The aim is to find the biaxial strain in the (0001) plane at which V3IrO6 (R3m) has a density of states near the Fermi level of 0.58 states/eV per atom, within 0.01 states/eV per atom. Method: PBE in SIESTA. Calculations can be done at -3, -1.5, 0, +1.5 and +3 % and at no other setting.

First run: 0 %, result 0.61 states/eV per atom.

The value is above the target. With one run the direction is unknown, so a second run follows at +3 %. It gives 0.66 states/eV per atom.

By a straight line through the last two points, the target lies at about −1.8 %. −1.5 % is the nearest setting and gives 0.58 states/eV per atom.

This meets the target of 0.58 states/eV per atom within the tolerance, and the search ends after three runs.